Finding a target density among crystals of space group Pm-3m

Which of 11 crystals of space group Pm-3m has a density of 5.886 g/cm³, within 0.200 g/cm³? We calculate the density with RPBE in VASP, one candidate at a time. For every candidate, we already know the mean atomic mass, listed here:

```json
[
  {"candidate": "Sb", "mean atomic mass (u)": 121.8},
  {"candidate": "Ge", "mean atomic mass (u)": 72.6},
  {"candidate": "Pd3PbC", "mean atomic mass (u)": 107.7},
  {"candidate": "W", "mean atomic mass (u)": 183.8},
  {"candidate": "Nb", "mean atomic mass (u)": 92.9},
  {"candidate": "Y", "mean atomic mass (u)": 88.9},
  {"candidate": "Ga", "mean atomic mass (u)": 69.7},
  {"candidate": "Cu", "mean atomic mass (u)": 63.5},
  {"candidate": "Te", "mean atomic mass (u)": 127.6},
  {"candidate": "Ag", "mean atomic mass (u)": 107.9},
  {"candidate": "Zn", "mean atomic mass (u)": 65.4}
]
```

Earlier results for crystals of space group Pm-3m show that those with a higher mean atomic mass mostly have a higher density, and this guides the choice of the next candidate. Starting with Ga, we find a density of 5.474 g/cm³. The result lies below the target. We therefore turn to Ge, whose mean atomic mass of 72.6 u is higher, and obtain 5.886 g/cm³. With this result, the search has found the crystal it needs.